The task is to find the strain along [001] under uniaxial stress at which the mean nearest-neighbour distance of MgF2 (rutile) reaches 1.9879 Å, within 0.0005 Å. PBEsol+D3 calculations in SIESTA provide the answer. The available runs cover -2, -1, 0, +1 and +2 % and no settings in between.

Starting at 0 %, the result is 1.9912 Å. The value exceeds the target. A single run gives no direction, so we try +2 % next and get 1.9849 Å. A linear estimate from the last two results points to roughly +1.0 %, so the next run goes to +1 %, the closest available setting, and returns 1.9882 Å. This lies within the tolerance around the target of 1.9879 Å, so the search stops after three runs.

The table below lists every run described above, in the order we made them.

| strain (%) | mean nearest-neighbour distance (Å) |
|---|---|
| 0 | 1.9912 |
| 2 | 1.9849 |
| 1 | 1.9882 |